At which share of Lu replaced by Y does LuNiSb (half-Heusler) have a volume per atom of 20.304 Å³, to within 0.040 Å³? We address this with PBEsol calculations in the unnamed code. Runs were possible only at the settings 0, 25, 50, 75 and 100 %.

The starting point is 25 %. It gives 19.878 Å³.

The value is too low. A single run cannot show the trend, so we also run at 50 %. That gives 20.105 Å³.

Fitting a straight line to the last two runs points to about 72 %. We take 75 % as the nearest option. The result is 20.325 Å³.

The result is within the tolerance. No further runs are needed.